**Searching among crystals of space group P4/mmm for a chosen mean nearest-neighbour distance**

This search runs through 13 crystals of space group P4/mmm, one calculation at a time, until one has a mean nearest-neighbour distance of 2.196 Å, within 0.050 Å. All calculations use PBE in VASP 6.6.1. We already know the mean atomic mass of all candidates. The table lists it.

```
candidate  mean atomic mass (u)
MnCoNi6                      58
In3Cu                       102
Zn2Al3Ni5                    51
KTi2BiO6                     44
SnSb                        120
Cd2Fe6CN                     59
Sr2ScTaO6                    50
CdPbI4                      138
Nb2SiN                       57
Sr2NbPbO6                    57
NaLaSbI                     103
Fe3CoNi2                     57
Ta2CuPt                     155
```

Among crystals of space group P4/mmm, a higher mean atomic mass has mostly gone together with a larger mean nearest-neighbour distance in earlier results, and the search makes use of this.

Starting with In3Cu, we find a mean nearest-neighbour distance of 2.958 Å.

This is too high, so the next candidate should have a lower mean atomic mass: Sr2ScTaO6, with 50 u. It gives 2.150 Å.

This is close enough to the target of 2.196 Å, so this crystal is the one the search was looking for, found after two runs.